Search over pressure for Ba2TiSnO6 (P4/mmm). Target band gap: 2.383 eV within 0.007 eV. Each run is an r2SCAN calculation in VASP. The crystal structures were relaxed beforehand with PBEsol. Calculations can be done for 0, 2.5, 5 and 10 GPa and for no other settings.

The first run is at 0 GPa. It gives 2.240 eV.

An extreme setting was used for the first run. The value it gave was too low. The search can only move one way from there. 5 GPa came next. It gave 2.313 eV.

A straight line through the last two runs reaches the target at about 9.8 GPa. The nearest available setting is 10 GPa. It gives 2.379 eV.

This is within the tolerance. The search ends here.